To determine which of 16 crystals of the Cu3Au type that contain platinum has a Debye temperature of 393.1 K (tolerance 7.0 K), successive MACE-MPA-0 calculations were performed in MACE, one candidate at a time.

The mean nearest-neighbour distance of each candidate, as obtained in earlier calculations, appears in the table below.

```
candidate	mean nearest-neighbour distance (Å)
GaPt3	2.788
VPt3	2.775
PtRu3	2.719
Al3Pt	2.753
TaPt3	2.820
CuPt3	2.750
PtMo3	2.809
AuPt3	2.836
PtW3	2.812
Cu3Pt	2.638
LiPt3	2.730
NiPt3	2.745
Pt3Sn	2.869
Au3Pt	2.909
Ni3Pt	2.585
AgPt3	2.822
```

Among crystals of the Cu3Au type that contain platinum, earlier results show that a larger mean nearest-neighbour distance generally goes with a lower Debye temperature. This trend guided the choice of candidates. We began with AuPt3, for which the Debye temperature was calculated to be 205.1 K. To raise the value, a candidate with a smaller mean nearest-neighbour distance was selected. Cu3Pt, with 2.638 Å, gave 306.4 K. Since the value was too low, Ni3Pt was calculated next, its mean nearest-neighbour distance of 2.585 Å being smaller. The result was 392.2 K. As the value lies within the tolerance, this is the crystal sought, found after three runs.